The aim is to identify, among 15 crystals of space group I4/mmm, a crystal with a minimum direct gap of 8.6 eV within 0.2 eV, calculating the minimum direct gap of one candidate after another with mBJ in VASP. Before these calculations, each structure was relaxed with r2SCAN.

For each candidate, the table gives the mean atomic mass, which is known in advance.

```
candidate     mean atomic mass (u)
GaO                          42.86
Sr2SnO4                      51.14
Au5Cl4F                     114.56
Rb2CaH4                      30.72
Ag5Cl4F                      70.01
Na2HgO2                      55.71
Sr2ZnN2                      53.73
Na5Cl4F                      27.57
SiPb2O4                      72.35
Cu5Cl4F                      47.85
Na2La2Si3O10                 33.41
Sr2ZnP2                      60.51
Sr2SiO4                      38.19
Zr2Pb3O7                     76.34
RbCuO                        55.00
```

Earlier results for crystals of space group I4/mmm point to a tendency for the minimum direct gap to be smaller when the mean atomic mass is higher, and the search makes use of this.

First to be calculated is GaO, which comes out at 3.2 eV. Since the result lies below the target, the next candidate should have a lower mean atomic mass. The crystal Na5Cl4F, with 27.57 u, gives 8.5 eV. The result lies within the allowed deviation from the target, and this crystal ends the search.